Finding the biaxial strain in the (001) plane that gives ZrHfO4 (Pmmn) the wanted volume per atom

The goal is to find the biaxial strain in the (001) plane at which the volume per atom for ZrHfO4 (Pmmn) comes to 10.69 Å³, within 0.03 Å³. I ran PBEsol calculations in VASP at several settings. For reference, the setup only allows runs at -1.5, -0.75, 0, +0.75 and +1.5 %.

First run: 0 %, giving 10.94 Å³.

The value so far is too high. Since stretching a crystal usually gives it more volume, the next setting to try is -1.5 %, which gave 10.69 Å³. That's within the tolerance, so the search is done.